TaNbAl6 (C2/m): the thickness of a film with (010) faces required for a given density of states near the Fermi level

Calculations with optB88-vdW in CP2K 2026.2 were used to find the thickness of a film with (010) faces at which TaNbAl6 (C2/m) has a density of states near the Fermi level of 0.595 states/eV per atom, within 0.020 states/eV per atom. Before these calculations, the structures were relaxed with PBE. Calculations are restricted to the settings 3.9, 5.8, 7.7 and 9.6 Å, and no others can be run.

A value of 0.445 states/eV per atom was obtained from the first run, at 9.6 Å.

Since the first run already used an extreme setting and its value came out too low, the search could only continue in one direction. The next run was made at 5.8 Å, which gave 0.701 states/eV per atom.

Between 5.8 Å and 9.6 Å the target is passed, so the next run was placed at 7.7 Å, which gave 0.599 states/eV per atom.

The tolerance is met by this value, so the search was concluded.